### Finding the biaxial strain in the (001) plane at which YScO3 (P2/m) reaches a target in-plane stress

In this section I look for the biaxial strain in the (001) plane that brings the in-plane stress of YScO3 (P2/m) to 1.259 GPa, within 0.100 GPa, with calculations done in VASP at the PBE level. Only the settings -1, -0.5, +0.5 and +1 % were available for the runs.

The search begins at -1 %, where the result is -1.212 GPa. Physics gives a clear hint here: more stretching needs more tensile stress. With the value too low, the next setting to try was -0.5 %, and it produced -0.607 GPa. A straight line through the last two runs reaches the target at about +1.04 %, so the next run was made at the nearest available setting, +1 %, which gives 1.274 GPa. Since this result lies within the tolerance, the search was complete after three runs.